Target: a density of 5.90 g/cm³ for ZnCdO2 (R3m), within 0.01 g/cm³, set by biaxial strain in the (0001) plane. Runs use PET-OMat-S in UPET. Calculations are available only at -1, 0, +1 and +2 %.

The first run, at +2 %, gives 5.83 g/cm³.

Because stretching a crystal usually lowers its density, a value that is too low calls for a move to +1 %. That setting gives 5.90 g/cm³. The result is within the tolerance, so the search stops here, after two runs.